The formation energy of crystals of space group P31m that contain sulfur and a search for a set value

There are 13 crystals of space group P31m that contain sulfur to choose from. We want one with a formation energy of −0.71 eV/atom, give or take 0.03 eV/atom. We calculate one candidate at a time with r2SCAN in the unnamed code.

The mean atomic mass of each candidate is already known. It is listed below.

| candidate | mean atomic mass (u) |
|---|---|
| Cd3Hg3TeSe2S3 | 110.1 |
| Cd6Te3SeS2 | 100.0 |
| Cd3Hg3Te2SeS3 | 114.1 |
| Cd5HgSeS5 | 83.5 |
| Zn2CdHg3Se3S3 | 98.2 |
| MgCd5SeS5 | 68.8 |
| Zn2CdSn3Se3S3 | 77.7 |
| MgZn5Te3S3 | 69.2 |
| Mg3Zn2CdSe3S3 | 54.1 |
| Na6S5O | 26.2 |
| Hg6Te3SeS2 | 144.1 |
| Zn6Te3SeS2 | 76.5 |
| Ca3Zn2CdSe3S3 | 58.0 |

For crystals of space group P31m that contain sulfur, earlier results show that the mean atomic mass and the formation energy mostly rise together. So a higher mean atomic mass points to a higher formation energy. I chose candidates with this in mind.

Our first candidate is MgCd5SeS5, with a calculated formation energy of −0.95 eV/atom. Since the result is too low, we look for a higher mean atomic mass. Cd5HgSeS5 has 83.5 u. Its result is −0.72 eV/atom. That matches the target of −0.71 eV/atom within the tolerance. The search ends with this crystal.